Finding a target band gap among crystals that contain arsenic

Which of these 13 crystals that contain arsenic has a band gap of 2.006 eV, within 0.050 eV? To find out, we calculate the band gap candidate by candidate, with G0W0@PBEsol in VASP 6.6.1. The crystal structures used here had been relaxed beforehand with PBEsol.

We already know the mean atomic mass of each crystal, and the table gives these values.

```
candidate   structure  mean atomic mass (u)
Ga4As3P            Pm                    67
Ga2AsP         Pmn2_1                    61
Tl3AsSe2S          Cm                   125
Ga2AsP             Cm                    61
Al2GaAsP2       I-4m2                    43
Ga2AsP            R3m                    61
Al3As2P          P3m1                    44
Al2SbAs          P3m1                    63
BAsO4             I-4                    25
K3Li3AsP          R3m                    31
Al2Ga2As3P      P-4m2                    56
Al4AsP3          Amm2                    34
FeAsI          Pmn2_1                    86
```

The choice is guided by what earlier results show for crystals that contain arsenic. Within this group, a higher mean atomic mass mostly comes with a smaller band gap.

Our starting candidate is Al2SbAs. Its band gap turns out to be 1.041 eV.

We are below the target, and a crystal with a lower mean atomic mass comes next: Al3As2P, at 44 u. Its result is 1.963 eV.

With this, the target of 2.006 eV is met, and the search among the crystals ends.